Calculations with VASP 6.6.1 at the PBE level are used to find the biaxial strain in the (001) plane at which Zr2HfTiSi4 (Pm) has a mean nearest-neighbour distance of 2.5896 Å ± 0.0020 Å. The data set contains runs at 0, +1, +2 and +3 % and at no other settings.

Run 1: 0 %, result 2.5739 Å. The current value is too low. Since stretching a crystal usually moves its atoms apart, the next setting is +1 %, which gives 2.5893 Å. The result matches 2.5896 Å within the tolerance. The search ends after two runs.